Matching a set density within crystals that contain zirconium

This section looks for a crystal among 10 crystals that contain zirconium whose density is 5.2 g/cm³, within 0.1 g/cm³. Candidates are calculated one after another with PBE in VASP.

Below, each candidate is shown with its mean atomic mass, which is available in advance.

| candidate | structure | mean atomic mass (u) |
|---|---|---|
| ZrMoGe4 | P-3m1 | 80 |
| Zr5N | P-6m2 | 78 |
| ZrWSe3 | F-43m | 102 |
| Zr2Ta3O2 | P6/mmm | 108 |
| Ca3Zr | P4/mmm | 53 |
| CaZr2N3 | Cmmm | 44 |
| Zr3SiO8 | Pm-3m | 36 |
| ZrGa2S2 | I4/mmm | 59 |
| Zr2TeSe | P-3m1 | 97 |
| ZrOF2 | P-3m1 | 36 |

For crystals that contain zirconium, earlier results suggest that the density is mostly higher where the mean atomic mass is higher. Candidates are chosen with this in mind.

The search begins with Zr2TeSe, which gives 7.2 g/cm³. With the result too high, Zr5N follows, having a lower mean atomic mass of 78 u. It gives 6.6 g/cm³. Too high. The search turns to ZrGa2S2, whose mean atomic mass of 59 u is lower, and finds 5.2 g/cm³. With this result, the search has found its crystal.